**Crystals of four elements: looking for a chosen minimum direct gap**

Which of 10 crystals of four elements has a minimum direct gap of 2.019 eV, within 0.090 eV? We calculate the minimum direct gap one candidate at a time with SCAN+rVV10 in VASP.

We already have the mean nearest-neighbour distance for all candidates from earlier calculations. Here they are:

| candidate | mean nearest-neighbour distance (Å) |
|---|---|
| LiIn3Sb2Te2 (P-4m2) | 2.776 |
| KIn3Sb2Te2 (P-4m2) | 2.886 |
| Y2CN2O2 (P-3m1) | 1.792 |
| GaBiSO6 (P312) | 1.786 |
| Al3CuP2Te2 (P-4m2) | 2.439 |
| Mg2ZnCdTe4 (P3m1) | 2.737 |
| GaWBiO6 (P312) | 1.979 |
| MgGaInS4 (R3m) | 2.425 |
| TaPb2BiO6 (Pmm2) | 2.080 |
| MgCd3Se2S2 (R3m) | 2.549 |

Past results for crystals of four elements point the way: a larger mean nearest-neighbour distance has mostly come with a smaller minimum direct gap, and the choice follows from that. We start with Al3CuP2Te2, which gives a minimum direct gap of 0.794 eV. Below the target. TaPb2BiO6 has a smaller mean nearest-neighbour distance, 2.080 Å, and gives 1.761 eV. Drawing a straight line through the last two points, the target should sit at a mean nearest-neighbour distance near 1.984 Å. The closest remaining candidate is GaWBiO6 at 1.979 Å, which gives 2.001 eV. So this is the one, and no further candidates need checking.